### Matching a wanted lattice parameter a for LuAuGe (P6_3mc) by adjusting the pressure

For LuAuGe (P6_3mc), which pressure brings the lattice parameter a to 4.34 Å, within 0.01 Å? Each trial is a PBEsol calculation in the unnamed plane-wave code. The available settings are 0, 4, 8 and 12 GPa. There are no runs at any other setting.

At 0 GPa, the result is 4.38 Å. Current value: too high. The physics says that pressure usually shortens the lattice parameters, so the next setting is 8 GPa, and it yields 4.31 Å. A linear estimate from the last two runs gives about 4.6 GPa. The closest available setting is 4 GPa, and it gives 4.34 Å. That meets the target of 4.34 Å within the tolerance, which ends the search.

Here are all the runs from above, in the order they were done.

```json
[
  {"pressure (GPa)": 0, "a (Å)": 4.38},
  {"pressure (GPa)": 8, "a (Å)": 4.31},
  {"pressure (GPa)": 4, "a (Å)": 4.34}
]
```